# On the biaxial strain in the (100) plane required for a given volume per atom of Sb4Te3S3 (C2/m)

For Sb4Te3S3 (C2/m), the biaxial strain in the (100) plane is sought at which the volume per atom comes to 28.63 Å³, within 0.04 Å³. Each run is a calculation with PBE+D3(BJ) in VASP. The set of settings at which calculations were possible is limited to -1.5, -0.75, 0, +0.75 and +1.5 %.

At -1.5 %, the initial run yields 27.78 Å³. At this stage the result is too low. It is known that stretching a crystal usually gives it more volume, and the search therefore moves to 0 %. This setting gives 28.23 Å³.

Drawing a straight line through the two most recent results suggests about +1.33 %. The run is therefore made at +1.5 %, the nearest available setting, and yields 28.64 Å³. This lies within the tolerance around the target of 28.63 Å³, and the search ends after three runs.

The runs described above are collected in the following table, in the order in which they were carried out.

| strain (%) | volume per atom (Å³) |
|---|---|
| -1.5 | 27.78 |
| 0 | 28.23 |
| 1.5 | 28.64 |